The target is a maximum zone-centre phonon frequency without LO shift of 449.17 cm⁻¹ for Si3Sn (P-4m2), within 0.90 cm⁻¹. We calculate with PBE in GPAW to locate the biaxial strain in the (110) plane that gives it. Runs are available at -1, 0, +1 and +2 % and at no other setting.

The search begins at 0 %, which gives 443.05 cm⁻¹. Since the value falls short of the target and one run gives no direction, we add a run at +1 %. It returns 436.71 cm⁻¹. The last two runs define a straight line that hits the target at about -1.0 %. We calculate at the nearest available setting, -1 %, which gives 449.55 cm⁻¹. This falls inside the tolerance, and no further run is needed.